### Searching crystals of three elements for a given minimum direct gap

Out of 14 crystals of three elements, we want the one with a minimum direct gap of 2.591 eV, give or take 0.060 eV. Each candidate gets its own rVV10 run in Quantum ESPRESSO. Before these runs, the structures had already been relaxed, using rev-vdW-DF2.

The table lists the mean atomic mass for each candidate. We have those numbers already.

```
candidate        mean atomic mass (u)
WTeSe (P-6m2)                  130.14
Ge3SnS4 (Pm)                    58.10
ZnPbO2 (P4mm)                   76.14
In2IBr (Amm2)                  109.11
Mo4Te7Se (P3m1)                113.00
MgSnO2 (Aem2)                   43.75
SnPbBr4 (P2/m)                 107.59
AlB2N3 (Cmcm)                   15.10
W4Te7Se (P3m1)                 142.29
W2SeS3 (P2/m)                   90.47
W4Te7S (Pm)                    138.38
SnPbBr4 (R-3m)                 107.59
SnPbI4 (R-3m)                  138.92
LiSbO2 (P4mm)                   40.17
```

We look at earlier results for crystals of three elements. Those with a higher mean atomic mass mostly show a smaller minimum direct gap. So we choose with that in mind.

We start with Ge3SnS4. Its minimum direct gap comes out at 1.209 eV. That's below the target. We go for a lower mean atomic mass: LiSbO2, with 40.17 u. Result: 1.749 eV. The value is too low, so we move to a lower mean atomic mass. We take AlB2N3 (15.10 u) and get 2.599 eV. So this is the crystal we were looking for.